**Matching a required density within a set of crystals of space group P4/mmm that contain palladium**

The aim is to identify, among 9 crystals of space group P4/mmm that contain palladium, a crystal whose density is 14.0 g/cm³ to within 0.2 g/cm³. Candidates are calculated one after another with MACE-MPA-0 using MACE.

The following table gives the known mean atomic mass for all candidates.

| candidate | mean atomic mass (u) |
|---|---|
| LiPd4Bi2P | 110.19 |
| HgPd | 153.50 |
| FeNiPd2 | 81.84 |
| Fe2Co2NiPd | 65.78 |
| Ti4CuPd | 60.24 |
| NiPdSi4 | 46.24 |
| Al2Pd9Ge | 90.36 |
| CaPd2As2 | 80.55 |
| Fe2NiPd | 69.20 |

The choice of candidate is guided by earlier results for crystals of space group P4/mmm that contain palladium: where the mean atomic mass is higher, the density is mostly higher as well. The first candidate is FeNiPd2, with a density of 9.9 g/cm³. Since the result is below target, LiPd4Bi2P is chosen for its higher mean atomic mass of 110.19 u. It gives 7.4 g/cm³. Against the guiding tendency, the value for LiPd4Bi2P is further from the target. The search continues, taking this into account, since the mean atomic mass is not decisive on its own. Since the result is below target, HgPd is chosen for its higher mean atomic mass of 153.50 u. It gives 14.1 g/cm³. With this result the target of 14.0 g/cm³ is met within the tolerance, and this crystal is therefore the answer.